The aim is to find the pressure at which HfRh3 (Cu3Au type) has a lattice parameter a of 3.86 Å, within 0.01 Å. The lattice parameter a is calculated with PET-OMat-S in UPET. The available settings are restricted to 0, 5, 10, 15 and 20 GPa.

A first calculation at 20 GPa gives 3.84 Å. The current value is too low. Since pressure usually shortens the lattice parameters, the next run moves to 10 GPa, which gives 3.88 Å. The last two runs define a straight line that meets the target at about 15.0 GPa. At 15 GPa, the nearest setting available, the result is 3.86 Å. The value is within the tolerance. The search ends.